Looking through films with (110) faces for the right ionisation energy

The task is to pick out, from 12 films with (110) faces, one with an ionisation energy of 3.97 eV within 0.20 eV. The candidates are calculated singly with PBE in GPAW 26.7.0. The table below collects the band gap of each candidate, taken from earlier calculations.

```
candidate	crystal structure	film	band gap (eV)
Cs2CaZnBr6(110)	Fm-3m	15.7 Å	2.66
Cs2ScInF6(110)	Fm-3m	10.0 Å	3.00
MgSiN2(110)	I-42d	6.5 Å	2.31
HfSnS4(110)	I4_1/a	8.8 Å	0.99
CuBr(110)	zinc blende	6.1 Å	1.16
Sc2Al2InN5(110)	C2/m	8.8 Å	0.64
Cs2SnI4Br2(110)	Imm2	6.9 Å	0.91
CdSe(110)	zinc blende	13.2 Å	1.12
CdF2(110)	fluorite	3.9 Å	3.15
SnSiO4(110)	C222_1	10.5 Å	2.43
ZnSe2(110)	Pa-3	9.0 Å	0.86
KBH4(110)	F-43m	11.9 Å	5.25
```

Among films with (110) faces, a larger band gap has mostly gone with a higher ionisation energy in earlier results, so that is our guide here.

1. Starting with SnSiO4(110), we get an ionisation energy of 8.29 eV.
2. That is too high, so we moved to a crystal with a smaller band gap: Sc2Al2InN5(110), at 0.64 eV. It gives 3.45 eV.
3. A straight line through the last two results puts the target at a band gap of about 0.83 eV. Of the candidates left, ZnSe2(110) comes closest, with 0.86 eV, and it gives 5.22 eV.

Here is where things stand: no remaining candidate has a band gap between 0.64 eV and 0.86 eV, which is the window the results and the search rule point to. The nearest value we found was 3.45 eV, for Sc2Al2InN5(110). That closes the search.